Calculations with BLYP in VASP 6.6.1 are used to find the biaxial strain in the (0001) plane at which the minimum direct gap of GaAlN2 (P3m1) comes to 2.557 eV, within 0.005 eV. Runs are possible at -0.5, 0, +0.5 and +1 %, and not at any setting in between.

At 0 %, the first run yields 2.596 eV. The value is too high, but one run alone does not show the direction. A run at −0.5 % follows and gives 2.628 eV. A straight line through the last two runs reaches the target at about +0.61 %. The nearest available setting is +0.5 %, which gives 2.560 eV. This is close enough to the target to fall within the tolerance, and the search finishes with three runs.